Which of these 9 crystals that contain aluminium has a formation energy of -2.562 eV/atom, within 0.090 eV/atom? I calculate the formation energy one candidate at a time, with PBE+U in VASP.

The volume per atom of every candidate is already known from earlier calculations. I list them here.

```
candidate,structure,volume per atom (Å³)
EuAl4Fe4Pt4,I4/mmm,15.8
Gd2AlGe2,C2/c,22.0
LiAl3Co2O8,R3m,9.5
Mg3AlFeO6,R3m,11.1
GdAl4Ga2Fe6,Immm,14.2
Al2Co2O5,P6_3/mmc,10.5
GdAl6Fe6,Immm,14.2
TiAl2Ni3O8,Pmc2_1,10.5
GdHoAl6,P6_3/mmc,19.5
```

My choice follows earlier results for crystals that contain aluminium, in which the formation energy is mostly higher where the volume per atom is larger.

1. First candidate: Gd2AlGe2. Result: -0.711 eV/atom.
2. The result is above the target, so the next pick has a smaller volume per atom. That is GdAl6Fe6, with 14.2 Å³, and it gives -0.371 eV/atom.
3. The rule of thumb fails for GdAl6Fe6: its result moved away from the target. The volume per atom alone is not enough. I continue. To bring the value down toward the target, we take Al2Co2O5, with a smaller volume per atom of 10.5 Å³. Its result is -2.394 eV/atom.
4. That is above the target. Next is LiAl3Co2O8, with a smaller volume per atom of 9.5 Å³. Result: -2.568 eV/atom.

This crystal fits, which ends the search.